At which pressure does NiCu (P3m1) reach a lattice parameter c of 8.05 Å, within 0.01 Å? We settle this with PBEsol calculations done in VASP. The available settings are 0, 2, 4 and 8 GPa, and any answer must come from this list.

The first run, at 4 GPa, gives 8.10 Å.

Our current value was too high. Physics helps here: pressure usually shortens the lattice parameters. That fixes the side of the next setting, 8 GPa, and the run there gave 8.05 Å. This lies close enough to the target value of 8.05 Å, so no further runs are needed.